### Pressure and the mean nearest-neighbour distance of ZrAg2WS4 (P3m1)

At which pressure does the mean nearest-neighbour distance of ZrAg2WS4 (P3m1) reach 2.461 Å, within 0.001 Å? Calculations with PBE+D3(BJ) in VASP answer this. We can compute results at 0, 0.5, 1 and 1.5 GPa, and at no other setting.

The search begins at 1 GPa, with a result of 2.457 Å. The value so far is too low. It is known that pressure usually brings the atoms closer together. The next run therefore used 0 GPa and gave 2.465 Å. The last two runs suggest, on a straight line, about 0.50 GPa. So the next run is at 0.5 GPa, the nearest setting. It gives 2.461 Å. The value falls within the tolerance. The search took three runs in all.